### Locating a wanted longitudinal speed of sound among crystals of four elements

The task is to find, among 11 crystals of four elements, the one with a longitudinal speed of sound of 7.339 km/s within 0.200 km/s. Calculations with SevenNet-0 in SevenNet 0.13.0 treat the candidates one by one. The candidates and their known mean atomic masses are as follows.

| candidate | structure | mean atomic mass (u) |
|---|---|---|
| Ca2WTeO8 | I-4 | 43.3 |
| TiNi8Si6Ge | R3 | 47.4 |
| NbMo2CN2 | P3m1 | 54.1 |
| AlGa3InN5 | Imm2 | 42.1 |
| K2TiWO6 | P4/mmm | 40.6 |
| CdSiSbN | P3m1 | 69.1 |
| AlNi12Si2Ge | I4/mmm | 53.8 |
| CdCoSn2O6 | R3 | 50.5 |
| ZnAl4CuO8 | F-43m | 26.1 |
| RbKSn2O3 | R-3m | 58.6 |
| PtRuSiGe | Pmn2_1 | 99.2 |

Earlier results for crystals of four elements show that those with a higher mean atomic mass mostly have a lower longitudinal speed of sound. This guides the choice of candidates.

The search starts with Ca2WTeO8, whose longitudinal speed of sound comes out at 4.283 km/s.

The result falls short of the target. The search moves to a lower mean atomic mass and takes K2TiWO6 (40.6 u), which gives 7.454 km/s.

With this match, the search concludes after two runs.